This search looks for the biaxial strain in the (0001) plane at which the mean nearest-neighbour distance of AlGaInP3 (P3m1) comes to 2.421 Å, within 0.001 Å, using GFN1-xTB in tblite 0.8.0. For this question, the workflow performs runs at -3, -2, -1 and 0 % and at no intermediate setting.

The search begins at 0 %, with a result of 2.436 Å. Because stretching a crystal usually moves its atoms apart, a result that is too high points to −2 % as the next setting. That run gives 2.421 Å. This value falls within the tolerance, and the search concludes.